This search looks for the thickness of a film with (110) faces that gives GaSb (zinc blende) an ionisation energy of 5.250 eV. The tolerance is 0.020 eV. Each run uses HSE06 in VASP. The structures used here come from an earlier relaxation with r2SCAN. Only 4.4, 6.6, 8.8 and 11 Å can be used. Other settings are not available for runs.

A first calculation at 8.8 Å gives 4.917 eV. That is too low. The direction is not yet known. A second run goes at 6.6 Å. It gives 4.982 eV. The last step closed part of the gap. Going further, to 4.4 Å, gives 5.238 eV. This lies within the tolerance. The search took three runs.

The table lists all runs described above. They appear in the order they were made.

```
thickness (Å),ionisation energy (eV)
8.8,4.917
6.6,4.982
4.4,5.238
```